The task is to find a crystal with a minimum direct gap of 2.4 eV, within 0.1 eV, among 11 crystals that contain magnesium. Calculations run one by one with LDA in GPAW. Relaxation of the structures preceded these runs and used PBEsol. Already available for all candidates: the mean atomic mass.

```
candidate,structure,mean atomic mass (u)
MgHF,half-Heusler,14.8
MgPbTeSe,R3m,109.5
MgGaInTe4,I-4,102.7
MgGeO2,Cmc2_1,32.2
MgSO4,Cmcm,20.1
MgIn2O4,Imma,45.4
MgSe,rock salt,51.6
CaMgO4,P2_1/c,21.4
MgCd2Te2Se,P3m1,97.2
MgZn2O3,P6_3mc,33.8
Mg3Te2Se,P-3m1,67.8
```

Known trend for crystals that contain magnesium: as mean atomic mass rises, minimum direct gap mostly falls. The choice of candidates follows this.

The search starts with Mg3Te2Se, which gives 1.4 eV. Too low. So the next pick has a lower mean atomic mass. MgIn2O4, with 45.4 u, gives 1.3 eV. MgIn2O4 went the wrong way. So the mean atomic mass alone does not decide the result. The search continues. Being below the target, this result leads us to MgSO4, which has a lower mean atomic mass of 20.1 u. The calculation returns 5.6 eV. Drawing a straight line through the last two results gives a mean atomic mass of about 38.9 u. MgZn2O3, at 33.8 u, is the nearest candidate left. Its result is 1.3 eV. The two latest results on a straight line point to a mean atomic mass near 30.3 u. Of the remaining crystals, MgGeO2 is closest, with 32.2 u. It gives 2.4 eV. The target was 2.4 eV. This crystal meets it. No further candidates are needed.